Searching crystals that contain silver for a given density

Among 12 crystals that contain silver, I look for one with a density of 6.408 g/cm³, allowing 0.300 g/cm³ either way. Each candidate is calculated separately with PBE in VASP. The mean atomic mass of each candidate is already known and is listed below.

```
candidate      structure  mean atomic mass (u)
NbAgWO6               R3                 53.40
Rb5AgSe3           P-62m                 85.79
Ag2HBr            P4/nmm                 74.16
AgW                 Cmmm                145.86
LiNd2AgBi4         P-4m2                154.90
Ba2NaCu2AgO4         P-1                 59.66
La2Al4Ag3Au3        Amm2                108.36
Na2CuAgO4           Amm2                 35.17
In4AgAu3I4N4          C2                107.61
CsK3Ag2Bi2            Pm                110.49
AlAg3         Cu3Au type                 87.65
AgPd                Pmmn                107.15
```

Within crystals that contain silver, the earlier data show that a higher mean atomic mass usually means a higher density. This guides which crystal I look at next.

I begin the search with Ba2NaCu2AgO4 and obtain a density of 5.171 g/cm³.

To bring the value up, I go to a crystal with a higher mean atomic mass: Ag2HBr (74.16 u). It gives 6.229 g/cm³.

This is the crystal I was looking for, so the search ends here.